Target: density of states near the Fermi level of NbMoS4 (single layer) equal to 0.85 states/eV per atom, tolerance 0.01 states/eV per atom. Variable: biaxial strain in its plane. Method: GFN1-xTB. Program: tblite. Runs are available only at the following settings: 0, +1, +2 and +4 %.

The first run is made at +1 % and gives 0.89 states/eV per atom.

This is above the target. One run does not show in which direction to move, so a second run is made at 0 %. It gives 0.85 states/eV per atom. This is within the tolerance, and the search ends.